The question is at which pressure the density of TiNbV2O8 (Pmmm) reaches 5.295 g/cm³, within 0.020 g/cm³. It is answered by calculations with PBEsol in Quantum ESPRESSO 7.5. At settings other than 0, 5, 10 and 20 GPa, no runs could be done.

The first run, at 5 GPa, gives 5.020 g/cm³. The current result is too low, and pressure raises the density. This fixes the side on which the next setting is chosen. At 20 GPa the calculation gives 5.287 g/cm³. The result therefore agrees with the target of 5.295 g/cm³ within the tolerance, and no further run is needed.